Calculations with GLLB-SC in GPAW 26.7.0 serve to establish the biaxial strain in the (10-10) plane at which Al2GaN3 (P-3m1) attains a minimum direct gap of 4.60 eV, within 0.06 eV. The calculations used structures previously relaxed with PBEsol. The available runs are restricted to the settings 0, +1.2, +2.4 and +3.6 %.

The search starts at 0 %, where the result is 5.80 eV. Because the initial run was made at the extreme setting and its value was too high, the search could continue in one direction only. At +2.4 % the value is 5.00 eV. A linear estimate from the last two runs places the target near +3.6 %. The closest setting available, +3.6 %, yields 4.63 eV. This lies within the tolerance, and the search is complete after three runs.